Which of 9 crystals of four elements had an effective electron mass of 0.42 mₑ, within 0.02 mₑ? The effective electron mass was calculated for one candidate at a time with OFR2 in VASP 6.6.1.

Previous calculations supplied the starting point, namely the band gap of each candidate, listed here.

```
candidate    structure  band gap (eV)
YScV2O8            I-4          2.540
Nb4Co4Si3Ge      P-43m          0.962
Zn2SiSnO6           R3          2.131
Na2AlGaS4          I-4          3.335
GaCd2AgSe4       I-42m          0.586
Ga3BP2N2         P-4m2          0.304
Hf2SiGeO8        I-4m2          4.950
Bi4TeSO4          Cmmm          0.394
LuAl2BiO6       P4/mmm          2.908
```

Among crystals of four elements, a larger band gap had mostly gone together with a larger effective electron mass in earlier results. The search made use of this.

Bi4TeSO4 was calculated first. Its effective electron mass came to 0.16 mₑ. With the result too low, the next pick was Nb4Co4Si3Ge, whose band gap was larger at 0.962 eV. It gave 0.24 mₑ. According to a linear estimate, the target corresponded to a band gap of about 2.240 eV. The best match left was Zn2SiSnO6, at 2.131 eV, giving 0.24 mₑ. Since the value was below the target, LuAl2BiO6 was tried next, with a larger band gap of 2.908 eV. The result was 0.41 mₑ. This was the crystal in question, since its value lay within the tolerance of the target.